**Tuning the strain normal to the plane of AlInSbP (R3m) by biaxial strain in the (0001) plane**

Goal: find the biaxial strain in the (0001) plane that brings the strain normal to the plane of AlInSbP (R3m) to -1.076 % within 0.100 %, using r2SCAN+D3(BJ) calculations in VASP 6.6.1. The settings open to me are -2, -1, +1 and +2 %. Nothing in between can be run.

My first setting was -2 %, which gives 1.125 %. Status: the value is too high. From physics, a crystal that is stretched in a plane usually gets thinner across it. I therefore ran -1 % next, which returned 0.554 %. The straight line through the last two results meets the target at about +1.9 %. At +2 %, the closest setting, the result is -1.051 %. This value is acceptable, and I stopped the search.